### Choosing biaxial strain in the (001) plane to set the mean nearest-neighbour distance of CsPbI3 (Pnma)

The aim is to find the biaxial strain in the (001) plane at which CsPbI3 (Pnma) has a mean nearest-neighbour distance of 3.3342 Å, to within 0.0008 Å. I use HSE06 in VASP. Runs are available at -0.75, 0, +0.75 and +1.5 % and at no other settings.

Run one, at 0 %: 3.3382 Å.

The value so far is too high. Since stretching a crystal usually moves its atoms apart, I moved to -0.75 %, which gives 3.3343 Å. The value is close enough to 3.3342 Å, so I end the search after two runs.